The task is to find, among 11 crystals that contain indium, a crystal whose maximum zone-centre phonon frequency without LO shift is 331.53 cm⁻¹, with a tolerance of 8.00 cm⁻¹. Each candidate is calculated in turn using PBEsol+D3 in GPAW.

The mean atomic mass of each candidate is known already. The values are these:

| candidate | mean atomic mass (u) |
|---|---|
| InTe (rock salt) | 121.2 |
| GaInS2 (R3m) | 62.2 |
| GaInSe2 (R3m) | 85.6 |
| InP (rock salt) | 72.9 |
| InTe (P6_3/mmc) | 121.2 |
| InAs (zinc blende) | 94.9 |
| InSe (P6_3/mmc) | 96.9 |
| In2BiAs (P-4m2) | 128.4 |
| GaInAsP (P3m1) | 72.6 |
| GaIn2P3 (I-4m2) | 65.4 |
| InAs (rock salt) | 94.9 |

For crystals that contain indium, previous results indicate that the maximum zone-centre phonon frequency without LO shift is mostly lower where the mean atomic mass is higher. The search makes use of this when choosing the next crystal.

For the first candidate, InAs (rock salt), the maximum zone-centre phonon frequency without LO shift comes out at 130.39 cm⁻¹.

As the result lies below the target, the next choice is GaInS2, with a lower mean atomic mass of 62.2 u. It gives 336.31 cm⁻¹.

This crystal meets the requirement, and the search is complete.